# Setting the band gap of Ca3Mn2O7 (Cmcm) through the choice of biaxial strain in the (001) plane

Task: find the biaxial strain in the (001) plane at which Ca3Mn2O7 (Cmcm) has a band gap of 0.38 eV ± 0.01 eV, using PBEsol in VASP 6.6.1. Calculations are limited to the settings -3.6, -2.4, -1.2 and 0 %.

We start at −3.6 % and obtain 0.20 eV. With the starting setting at one end of the range giving too low a value, all remaining candidates lie on one side. Running −2.4 % gives 0.28 eV. A linear estimate based on the last two runs gives about −0.9 %. The closest setting available is −1.2 %, with 0.34 eV. The linear estimate from the last two runs is about −0.4 %, so the next run is at 0 %, the closest available setting: 0.38 eV. That meets the target 0.38 eV within the tolerance. Search complete after four runs.